**Searching crystals of three elements for a given band gap**

Among 12 crystals of three elements, we are looking for one with a band gap of 1.452 eV, within 0.300 eV. We compute the band gap for one crystal after another, using GLLB-SC in GPAW. We took the structures as relaxed with r2SCAN and did not relax them again. We don't have to calculate the mean atomic mass. It is already known for all candidates:

| candidate | mean atomic mass (u) |
|---|---|
| AlGa2As3 (P3m1) | 65.20 |
| Ge3PbTe4 (Cm) | 116.94 |
| ZrHfO4 (P2_1) | 55.62 |
| B3AsO6 (C2) | 20.33 |
| TiZnN2 (P3m1) | 35.32 |
| Tl2SnCl6 (Fm-3m) | 82.24 |
| ScTaO4 (P2/c) | 48.32 |
| K3BiCl6 (Fm-3m) | 53.90 |
| CsGaO2 (Fd-3m) | 58.66 |
| Sr2TiO4 (I4/mmm) | 41.01 |
| NaAsF6 (R-3) | 26.49 |
| K3InF6 (Fm-3m) | 34.61 |

Among crystals of three elements, earlier results show that a higher mean atomic mass mostly comes with a smaller band gap. This guides which candidate we try next.

We start with ZrHfO4, and its band gap comes out as 6.746 eV.

Too high. Ge3PbTe4, whose mean atomic mass is 116.94 u, is higher in mean atomic mass and gives 1.069 eV.

As the result falls short of the target, AlGa2As3, with a lower mean atomic mass of 65.20 u, is calculated next and gives 1.411 eV.

This result is close enough to 1.452 eV, which makes it the crystal we were after.